The question is simple to state: what pressure gives Ba2ZrHfO6 (P4/mmm) a volume per atom of 14.199 Å³, to within 0.020 Å³? Calculations with PBEsol in VASP provide the answer. The settings at which I am able to carry out runs are 0, 1.5, 3, 4.5 and 6 GPa.

A run at 6 GPa comes first, and it yields 13.973 Å³. My result is too low at this point. Since pressure lowers the volume per atom, the next setting should be 4.5 GPa. It gives 14.083 Å³. If I draw a straight line through the last two results, it meets the target near 2.9 GPa. I run the closest available setting, 3 GPa, and obtain 14.197 Å³. This is within the tolerance, so the search ends here.